## The density of crystals that contain oxygen: a targeted search

Among 12 crystals that contain oxygen, a crystal is sought whose density equals 5.75 g/cm³ to within 0.10 g/cm³. Candidates are calculated one after the other with CHGNet 0.3.0 in the chgnet package.

Prior to the search, the mean atomic mass of each candidate is known. These values are given below.

```json
[
  {"candidate": "La2TiRuO6 (P4/mmm)", "mean atomic mass (u)": 52.28},
  {"candidate": "Ca2VGaO6 (P2_1/c)", "mean atomic mass (u)": 29.68},
  {"candidate": "Mg2CdCo3O6 (P3m1)", "mean atomic mass (u)": 36.15},
  {"candidate": "Ti2AgSbO6 (R3)", "mean atomic mass (u)": 42.14},
  {"candidate": "HfSiO4 (I4_1/amd)", "mean atomic mass (u)": 45.10},
  {"candidate": "MgCo2O3 (P3m1)", "mean atomic mass (u)": 31.69},
  {"candidate": "MgZn4CdO6 (Cm)", "mean atomic mass (u)": 41.19},
  {"candidate": "NaLaO2 (I4_1/amd)", "mean atomic mass (u)": 48.47},
  {"candidate": "Na2WO4 (spinel)", "mean atomic mass (u)": 41.97},
  {"candidate": "Ba2MgTeO6 (Fm-3m)", "mean atomic mass (u)": 52.26},
  {"candidate": "MgV2O6 (C2/m)", "mean atomic mass (u)": 24.69},
  {"candidate": "Sr2MnSnO6 (P4/mmm)", "mean atomic mass (u)": 44.49}
]
```

For crystals that contain oxygen, earlier results indicate that the density is mostly higher where the mean atomic mass is higher. The choice of the next candidate follows this.

A first calculation for MgV2O6 yields 2.95 g/cm³. With the value too low, HfSiO4 is chosen next for its higher mean atomic mass of 45.10 u. Its result is 6.81 g/cm³. A straight line through the last two results puts the target at a mean atomic mass of about 39.50 u. Of the remaining candidates, MgZn4CdO6 comes nearest (41.19 u), and it gives 5.23 g/cm³. A straight line through the last two results puts the target at a mean atomic mass of about 42.48 u. Ti2AgSbO6 comes nearest among those left, at 42.14 u. It gives 5.19 g/cm³. Contrary to expectation from the rule of thumb, the result for Ti2AgSbO6 moved away from the target. The mean atomic mass is thus only a partial guide, and the search goes on. Since the value is too low, a candidate with a higher mean atomic mass follows, namely Sr2MnSnO6 with 44.49 u. The calculation gives 5.72 g/cm³. The search is complete, since this crystal meets the target, 5.75 g/cm³.